Finding a target refractive index among crystals of space group C2/m

The task: among 8 crystals of space group C2/m, find a crystal with a refractive index of 1.811, within 0.030. The unnamed code with PBE+D3(BJ) calculates one candidate after another.

We know the band gap of each candidate from earlier calculations, and the table shows these values.

```json
[
  {"candidate": "Ca3MgCl8", "band gap (eV)": 4.898},
  {"candidate": "NbS2Br2", "band gap (eV)": 1.313},
  {"candidate": "LiAsI4", "band gap (eV)": 1.378},
  {"candidate": "CaMg3Cl8", "band gap (eV)": 5.270},
  {"candidate": "LiAsF4", "band gap (eV)": 2.646},
  {"candidate": "AlCl3", "band gap (eV)": 5.125},
  {"candidate": "LiAsBr4", "band gap (eV)": 1.936},
  {"candidate": "MgZnCl4", "band gap (eV)": 4.391}
]
```

Earlier results for crystals of space group C2/m guide the search. In these crystals, the refractive index is mostly lower when the band gap is larger.

A first calculation for LiAsBr4 yields 2.322. This is too high, so the next candidate has a larger band gap: MgZnCl4, with 4.391 eV. It gives 1.793. So the search ends here, with the crystal it looks for.